I want to find which of 13 films with (100) faces has a net spin moment per atom of 1.03 μB, within 0.05 μB. I calculate the net spin moment per atom one candidate at a time with PBE in SIESTA 5.4.2.

I list the density of states near the Fermi level of each candidate here, as known from earlier calculations.

| candidate | crystal structure | film | DOS within 0.2 eV of the Fermi level (states/eV per atom) |
|---|---|---|---|
| VMnO4(100) | – | 10 Å, O at the surface | 0.199 |
| CaMn2Pb2(100) | I4/mmm | 9.0 Å | 0.839 |
| LuMnCoSi2(100) | I-4m2 | 7.7 Å | 0.857 |
| AlCo2Ni(100) | I4/mmm | 7.1 Å | 1.353 |
| Mn3Fe3Ge8Pb4(100) | – | 9 Å, Pb at the surface | 0.750 |
| VO2(100) | rutile | 6.9 Å | 0.400 |
| CoNi3Pt2(100) | – | 13 Å, Pt at the surface | 1.402 |
| BaCoCuAs2(100) | I-4m2 | 6.2 Å | 0.662 |
| SrFe2As2(100) | I4/mmm | 7.9 Å | 0.865 |
| CoNi3PdPt(100) | – | 13 Å, Pd at the surface | 1.394 |
| IrSnO4(100) | Cmmm | 6.6 Å | 0.469 |
| FePd3(100) | Pmmn | 6.7 Å | 0.934 |
| FeNi3(100) | I4/mmm | 3.5 Å | 1.257 |

Earlier results for films with (100) faces show that those with a higher density of states near the Fermi level mostly have a larger net spin moment per atom. I use this to guide the choice.

My first calculation is for SrFe2As2(100). The result is 0.81 μB. Too low, so I move to a higher density of states near the Fermi level and pick FePd3(100) (0.934 states/eV per atom). The result is 1.04 μB. That matches the target of 1.03 μB, so the search ends here after two runs.